Setting the band gap of Hf4Se3S5 (single layer) by means of the biaxial strain in its plane

At what biaxial strain in its plane does the band gap of Hf4Se3S5 (single layer) come to 1.127 eV, within 0.040 eV? Calculations with HSE06@PBE in GPAW 26.7.0 provide the answer. Before these calculations, I relaxed the crystal structures with PBEsol. I could run the calculations only at the following settings: -2.4, -1.2, 0, +1.2 and +2.4 %.

A first run at 0 % resulted in 1.516 eV. The result lay above the target, and with only one run the direction was unclear. A run at +2.4 % gave 1.856 eV. From a straight line through the previous two runs, I estimated about -2.7 %. The nearest setting available was -2.4 %, where the value came out as 1.121 eV. This is within the tolerance, so the search ended there after three runs.